For MnCoSn2O6 (R3), I look for the biaxial strain in the (0001) plane that brings the mean nearest-neighbour distance to 2.1023 Å, with a tolerance of 0.0030 Å. Each run is a PBE calculation in VASP. For this question, I am limited to -3, -1.5, 0, +1.5 and +3 %.

The first run, at −1.5 %, gives 2.0525 Å.

My result is too low at this point. Since stretching a crystal usually moves its atoms apart, the next setting should be +1.5 %. It gives 2.0940 Å.

I am moving the right way but have not arrived yet. The next run, at +3 %, gives 2.1039 Å.

That is close enough to the target of 2.1023 Å, and I stop after three runs.